**Screening crystals of two elements for a chosen density**

The search covers 13 crystals of two elements, with a density of 10.4 g/cm³, within 0.5 g/cm³, as the aim. One candidate at a time is calculated with PBEsol in the unnamed code. The mean atomic mass of each candidate is already known and is listed below.

```
candidate	structure	mean atomic mass (u)
Mg3P2	Pn-3m	27
CaSi2	R-3m	32
MgZn7	P-6m2	60
Ta2Se5	Cmmm	108
RhIr3	P-6m2	170
HgSe	rock salt	140
GaAs	Pa-3	72
LaIn	CsCl type	127
Be3Sn	P-6m2	36
NiW	CsCl type	121
TiTe2	CdI2 type	101
Al5Cu	P-3m1	33
HfCd	P4/nmm	145
```

Since earlier results for crystals of two elements mostly pair a higher mean atomic mass with a higher density, the search is steered accordingly. The search starts with Ta2Se5, which gives 6.5 g/cm³. This result is too low, so a crystal with a higher mean atomic mass is taken next: HfCd, with a mean atomic mass of 145 u. It gives 11.7 g/cm³. Drawn through the last two results, a straight line meets the target at a mean atomic mass of about 136 u. Nearest among those left is HgSe, at 140 u. It yields 10.2 g/cm³. This crystal matches the target, and the search ends here.